I looked for a crystal among 16 crystals that contain aluminium whose Young's modulus is 293.96 GPa to within 9.00 GPa, computing one at a time with PBE in VASP. Each candidate's volume per atom, from earlier calculations:

```json
[
  {"candidate": "Al3Rh2Ru", "structure": "P-3m1", "volume per atom (Å³)": 13.459},
  {"candidate": "Al4As3P", "structure": "R3m", "volume per atom (Å³)": 22.845},
  {"candidate": "AlGaPN", "structure": "P3m1", "volume per atom (Å³)": 15.745},
  {"candidate": "Al3InO6", "structure": "R3", "volume per atom (Å³)": 9.735},
  {"candidate": "Al2SbAs", "structure": "Pmc2_1", "volume per atom (Å³)": 26.728},
  {"candidate": "ZrAlCu2", "structure": "Heusler", "volume per atom (Å³)": 15.275},
  {"candidate": "Al2SbP", "structure": "Cm", "volume per atom (Å³)": 25.097},
  {"candidate": "Al4SbP3", "structure": "Amm2", "volume per atom (Å³)": 22.979},
  {"candidate": "AlGaIn2P4", "structure": "Pmm2", "volume per atom (Å³)": 23.483},
  {"candidate": "YScAlN3", "structure": "C2/c", "volume per atom (Å³)": 11.772},
  {"candidate": "ScAl3N4", "structure": "Pm-3m", "volume per atom (Å³)": 9.384},
  {"candidate": "AlGa4Sb5", "structure": "I-4m2", "volume per atom (Å³)": 30.102},
  {"candidate": "AlGaIn2S6", "structure": "R3", "volume per atom (Å³)": 20.362},
  {"candidate": "Al3In2As3P2", "structure": "R3m", "volume per atom (Å³)": 24.644},
  {"candidate": "Sc2AlInN4", "structure": "P2/m", "volume per atom (Å³)": 11.201},
  {"candidate": "ScAlN2", "structure": "Pmn2_1", "volume per atom (Å³)": 12.226}
]
```

The choice uses a trend from earlier results for crystals that contain aluminium: where the volume per atom is larger, the Young's modulus is mostly lower.

Starting with AlGaIn2P4: 97.73 GPa. Fell short. Next, Sc2AlInN4, whose volume per atom is smaller at 11.201 Å³, gives 294.78 GPa. It matches 293.96 GPa, which ends the search after two runs.